On the thickness of a film with (0001) faces at which MgSnO3 (R-3) attains a set band gap

Target: a band gap of 2.897 eV for MgSnO3 (R-3), within 0.010 eV, reached by adjusting the thickness of a film with (0001) faces. Each run is a PBE+D3(BJ) calculation in VASP 6.6.1. Structures were relaxed beforehand with PBEsol, not with the method used here. The available settings are limited to 4.7, 9.4, 14.1 and 18.8 Å.

First, 4.7 Å is tried, giving 3.126 eV.

The result from the first run, made at one end of the settings, is too high. The search is thus confined to one side, and 14.1 Å follows. The value obtained is 2.963 eV.

The step went the right way and fell short, so 18.8 Å is tried next. It gives 2.904 eV.

The target of 2.897 eV is met within the tolerance. The search is complete after three runs.